### Finding a target band gap among crystals of space group I4/mmm

Among 10 crystals of space group I4/mmm, we look for one whose band gap is 1.90 eV, to within 0.10 eV. Each candidate is calculated separately with PBE0@PBE, using GPAW 26.7.0. The crystal structures were not relaxed with the same method. That step had already been done with r2SCAN.

For every candidate the mean atomic mass is known in advance, as listed below.

| candidate | mean atomic mass (u) |
|---|---|
| CsAuBr3 | 114 |
| BaLi2Ta2O7 | 52 |
| Ba4Sb2O | 116 |
| CsAuCl3 | 87 |
| Ca4CBr4 | 55 |
| Ca3H2I4 | 70 |
| Li3ICl2 | 36 |
| RbAgO | 70 |
| CsAuI3 | 142 |
| Nb2O5 | 38 |

For crystals of space group I4/mmm, earlier results suggest a simple trend: the mean atomic mass and the band gap tend to move in opposite directions, so a higher mean atomic mass mostly means a smaller band gap. We let this trend guide the search.

For Ca3H2I4, the first crystal we calculate, the band gap is 4.44 eV. Since the value is too high, the next candidate should have a higher mean atomic mass. We take Ba4Sb2O, with 116 u, which gives 1.85 eV. Since this falls within the tolerance, this crystal is the answer, found after two runs.